**Identifying a crystal of suitable minimum optical phonon frequency among crystals of space group R3m**

Among 13 crystals of space group R3m, the aim is to find one whose minimum optical phonon frequency equals 30.3 cm⁻¹ to within 4.0 cm⁻¹. Candidates are calculated one after another with PET-OMat-S+D3(BJ) in UPET 0.3.1.

The table below lists each candidate together with its mean atomic mass, which is known beforehand.

```
candidate   mean atomic mass (u)
Al4Sb3As                    68.5
BiSb3Te3S3                 105.3
CdHgAsBr                   117.0
Cd2AsBr                     94.9
HfSiC2                      57.6
KLaBrN                      68.0
ZnSnSe2                     85.5
Lu2O3                       79.6
Y2Ni2SiTe                   75.1
Al2PN                       24.7
NiICl                       73.7
Y2ScAlN4                    38.2
AlGa4Sb5                    91.5
```

Within crystals of space group R3m, earlier results link a higher mean atomic mass to a smaller value of minimum optical phonon frequency in most cases. The candidates are chosen accordingly.

1. The search starts with KLaBrN, whose minimum optical phonon frequency comes out as 70.0 cm⁻¹.
2. This result is too high, so the next candidate has a higher mean atomic mass: ZnSnSe2, with 85.5 u. It gives 37.2 cm⁻¹.
3. A linear estimate from the last two results puts the target near a mean atomic mass of 89.2 u. The nearest remaining candidate is AlGa4Sb5 (91.5 u), which yields 32.0 cm⁻¹.

With this result the search for a crystal matching 30.3 cm⁻¹ is complete.